For BaSrZr2O6 (P4/mmm), we seek the biaxial strain in the (001) plane at which the minimum direct gap comes to 4.110 eV within 0.010 eV, using LAK calculations in VASP. Structural relaxation preceded these calculations and used PBE. Calculations are available only at -0.75, 0, +0.75 and +1.5 %, so the answer must be chosen from these settings.

At 0 %, the starting point, the result is 4.206 eV. With the value above the target and no slope available from one run, a second run is made at +1.5 %, giving 4.078 eV. The target lies between the results at 0 % and +1.5 %, so the next run is at +0.75 %, between them. It gives 4.144 eV. The target of 4.110 eV falls between the results for the neighbouring settings +0.75 % and +1.5 %, yet both miss it by more than the tolerance. The nearest result is 4.078 eV for +1.5 %. Linear interpolation places the target at about +1.14 %.